To find at which biaxial strain in the (010) plane the band gap of Al2GaInO6 (Cm) comes to 2.414 eV, within 0.010 eV, we ran calculations with rev-vdW-DF2 in CP2K. The crystal structures had been relaxed with r2SCAN before these calculations were run. Calculations can be run only at the following settings: -0.8, 0, +0.8 and +1.6 %.

At 0 %, the first calculation gives 2.459 eV. The value is too high, and a single run does not indicate the direction. A second run at +0.8 % therefore follows, and it gives 2.417 eV. That result is close enough to 2.414 eV, and the search stops.